Solving for biaxial strain in the (0001) plane: the strain normal to the plane of AlMo3C2 (P6_3/mmc)

We look for the biaxial strain in the (0001) plane that brings the strain normal to the plane of AlMo3C2 (P6_3/mmc) to -0.971 % within 0.200 %, using PBEsol in the unnamed plane-wave code. Runs are possible at -2.4, -1.2, +1.2 and +2.4 %, and at no other setting.

At +2.4 %, the first calculation yields -2.047 %.

We know that a crystal that is stretched in a plane usually gets thinner across it. With the current value too low, this points to -1.2 %, which yields 1.082 %.

A straight line through the last two runs reaches the target at about +1.2 %. The nearest available setting, +1.2 %, gives -1.009 %.

This matches the target -0.971 % within the tolerance, so no further run is needed. The search uses three runs.